Finding a crystal with a set maximum zone-centre phonon frequency without LO shift among crystals that contain iron

We searched 8 crystals that contain iron for one with a maximum zone-centre phonon frequency without LO shift of 288.5 cm⁻¹ (within 9.0 cm⁻¹). Candidates were calculated one after another with WC in SIESTA.

The bulk modulus of each candidate was already known from earlier calculations and is listed below.

```
candidate              bulk modulus (GPa)
VFeSb (half-Heusler)                  171
AlFeBi2O6 (R3)                        137
FeAu3 (Cu3Au type)                    173
NbFeSb (half-Heusler)                 182
FeRuSe4 (P2/m)                        143
FeRuS4 (P2/m)                         174
TaFeSb (half-Heusler)                 195
Fe3Au (Cu3Au type)                    189
```

Earlier results for crystals that contain iron showed that those with a higher bulk modulus mostly have a lower maximum zone-centre phonon frequency without LO shift. This guided the choice of candidates.

We started with FeAu3, which gave 186.6 cm⁻¹. Since the result was too low, we chose VFeSb, with a lower bulk modulus (171 GPa). Its result was 284.5 cm⁻¹. The result was within the tolerance, and the search ended with this crystal.